Using RPBE in GPAW 26.7.0, we look for the biaxial strain in the (10-10) plane that brings the band gap of CdZnS2 (P3m1) to 1.336 eV, with a tolerance of 0.010 eV. The structures used here come from an earlier relaxation with PBEsol. The available settings are limited to 0, +1, +2 and +3 %.

At 0 %, the first calculation yields 1.507 eV. The first run already used a setting at one end of the range, and its result came out too high. That leaves only the settings on one side, so the next run uses +2 %, which gives 1.330 eV. This lies within the tolerance around the target of 1.336 eV, and the search stops after two runs. If we interpolate between the runs, the value would be exactly 1.336 eV at roughly +1.93 %.